This search covers 14 films that contain indium. The aim is an ionisation energy of 5.189 eV, with a tolerance of 0.070 eV, and the ionisation energy is computed with PBEsol in VASP for one candidate at a time.

We start from the band gap of each candidate, which earlier calculations provide:

| candidate | crystal structure | film | band gap (eV) |
|---|---|---|---|
| In2AsP(11-20) | P3m1 | 4.2 Å | 1.8 |
| In5SbP4(11-20) | R3m | 6.4 Å | 0.5 |
| Ga2InN3(100) | Cmc2_1 | 14.9 Å | 1.2 |
| InSb(11-20) | wurtzite | 9.2 Å | 1.0 |
| Sc2AlIn2N5(010) | Imm2 | 4.5 Å | 1.0 |
| Al3In2P5(11-20) | R3m | 8.0 Å | 1.3 |
| AlGa2InO6(100) | – | 12 Å, In at the surface | 2.4 |
| GaInTe2(11-20) | R-3m | 4.3 Å | 0.4 |
| AlIn3As2P2(010) | Cm | 4.1 Å | 1.7 |
| AlIn2Sb2As(100) | Imm2 | 4.4 Å | 1.2 |
| In3SbAsP(11-20) | P3m1 | 4.4 Å | 1.4 |
| Ga2In2SbAsN2(11-20) | – | 7 Å, Sb at the surface | 0.2 |
| In2O3(100) | Pbcn | 11.9 Å | 1.0 |
| AlInP2(100) | Pmn2_1 | 6.0 Å | 1.1 |

Earlier results for films that contain indium show that those with a larger band gap mostly have a higher ionisation energy. We use this to guide the choice of candidates. For the first candidate, Ga2InN3(100), the result is 6.112 eV. Since the value is too high, we picked GaInTe2(11-20), which has a smaller band gap of 0.4 eV. The result is 5.223 eV. This crystal meets the target within the tolerance, so no further candidates were needed after two runs.